The search concerned 13 crystals of space group P3m1. A density of 8.041 g/cm³, with a tolerance of 0.200 g/cm³, was to be found, and the candidates were calculated one at a time at the r2SCAN+D3(BJ) level with VASP 6.6.1. The table below gives the previously known mean atomic mass of each candidate.

| candidate | mean atomic mass (u) |
|---|---|
| TaPI | 112.94 |
| AlGaIn2P4 | 56.28 |
| B8P3N5 | 15.59 |
| PtW3Se3S5 | 95.32 |
| Nb4TeSe4S3 | 75.94 |
| Mg2AsCl | 39.75 |
| TiSeS | 52.97 |
| In6SbAs5 | 98.77 |
| Pt3TeSe5 | 123.08 |
| Al2Ga6TeSe7 | 72.04 |
| Al2GaInP4 | 45.30 |
| Nb3ReSe4S4 | 75.75 |
| Mo2SeS3 | 61.18 |

For crystals of space group P3m1, it was found earlier that the density is mostly higher where the mean atomic mass is higher. This trend is used in selecting candidates.

1. The calculations began with Mo2SeS3, whose density came out as 5.499 g/cm³.
2. Since the last result was too low, a candidate with a higher mean atomic mass was taken. For In6SbAs5 (98.77 u), 5.620 g/cm³ was obtained.
3. A result below the target was obtained, so Pt3TeSe5 was selected, having a higher mean atomic mass of 123.08 u. The calculation gave 9.536 g/cm³.
4. A linear estimate from the last two results indicated a mean atomic mass of about 113.80 u. The nearest remaining candidate, TaPI (112.94 u), yielded 8.017 g/cm³.

This crystal meets the tolerance and is recorded as the result of the search, which required four runs.